**Biaxial strain in the (001) plane required for a given volume per atom of FeN (zinc blende)**

Calculations with r2SCAN in VASP 6.6.1 are used to find the biaxial strain in the (001) plane that gives FeN (zinc blende) a volume per atom of 9.35 Å³, with a tolerance of 0.01 Å³. Runs are available at 0, +0.5, +1 and +1.5 % and at no intermediate or further settings.

The first run, at 0 %, gives 9.31 Å³. So far the result is too low. From physics, stretching a crystal usually gives it more volume. Accordingly, +1 % was run next, and it gave 9.38 Å³. A linear estimate based on the last two runs gives +0.57 %. This is rounded to the nearest available setting, +0.5 %, which gives 9.35 Å³. At +0.5 %, the result of 9.35 Å³ meets the target of 9.35 Å³. In total three runs were needed.